## Targeting a given longitudinal speed of sound within crystals of space group Im-3m that contain cobalt

To find a crystal with a longitudinal speed of sound of 6.58 km/s within 0.09 km/s among 11 crystals of space group Im-3m that contain cobalt, candidates are calculated one after another with PET-OMat-S in UPET 0.3.1. For each candidate, the mean nearest-neighbour distance is known from earlier calculations and appears in the following table.

```
candidate  mean nearest-neighbour distance (Å)
Ti4Co3Ni                                 2.585
Al4Co3Rh                                 2.509
Hf3VCo4                                  2.688
CoW7                                     2.727
Hf4Co3Ni                                 2.734
Ti4Fe3Co                                 2.563
Al4CoNi3                                 2.494
HfV3Co4                                  2.575
Ti4FeCo3                                 2.575
AlGa3Co4                                 2.489
Al4Co3Ni                                 2.479
```

The choice is guided by earlier results for crystals of space group Im-3m that contain cobalt: in these, a larger mean nearest-neighbour distance mostly comes with a lower longitudinal speed of sound. For Hf3VCo4, the first candidate, the result is 4.49 km/s. A value that is too low calls for a smaller mean nearest-neighbour distance, so AlGa3Co4, whose mean nearest-neighbour distance is 2.489 Å, is calculated next, giving 5.65 km/s. This is too low, so a crystal with a smaller mean nearest-neighbour distance is next: Al4Co3Ni, with 2.479 Å. It gives 6.72 km/s. After three runs, the search stops short of its aim. The accumulated results and the guiding rule place the mean nearest-neighbour distance of the wanted crystal between 2.479 Å and 2.489 Å. None of the remaining candidates lies in that interval, and the nearest value obtained was 6.72 km/s, for Al4Co3Ni.